Tuning the mean nearest-neighbour distance of LiAl3 (Cu3Au type) by shear strain between [001] and [110]

Using the unnamed code with r2SCAN+D3(BJ)-ATM, runs at several values of the shear strain between [001] and [110] are made until the mean nearest-neighbour distance of LiAl3 (Cu3Au type) is within 0.01 Å of 2.75 Å. Runs are available only at the following settings: 0, +2.25, +4.5 and +6.75 %.

Starting at +2.25 %, the calculation gives 2.79 Å. That is too high. One run does not show which way to go, so a second run follows at +6.75 %. It gives 2.75 Å. This is close enough to 2.75 Å, so no further runs are needed.